Among 12 crystals that contain germanium, the aim is to find one with a density of 10.88 g/cm³, within 0.30 g/cm³, by calculating the density with PBE in CP2K for one candidate after another. The following table gives the known mean atomic mass of each candidate.

```
candidate,structure,mean atomic mass (u)
AuRhGe2,Pmn2_1,111
Ti2V2SiGe3,Fmm2,55
Co3PtSi3Ge,Pm,66
VMo2Si5Ge,I4mm,51
WSiGe2O8,P3,40
ZrHfTiGeO8,I-4,43
Si3GeSnC3,Pm,39
GeSn,P2/c,96
GeO2,Fd-3m,35
Si2GeN4,I-42d,26
W3GeSn5,Fmm2,135
CoNiSiGe,P2_1,55
```

Earlier results for crystals that contain germanium show that those with a higher mean atomic mass mostly have a higher density, which guides the choice among these candidates.

The first candidate is GeSn, and its density comes out as 6.48 g/cm³. Since the result is too low, the next candidate has a higher mean atomic mass. This is W3GeSn5, at 135 u, and it gives 11.44 g/cm³. With the result above the target, AuRhGe2 is chosen for its lower mean atomic mass of 111 u. It gives 10.73 g/cm³. The crystal thus meets the target within the tolerance, and the search ended.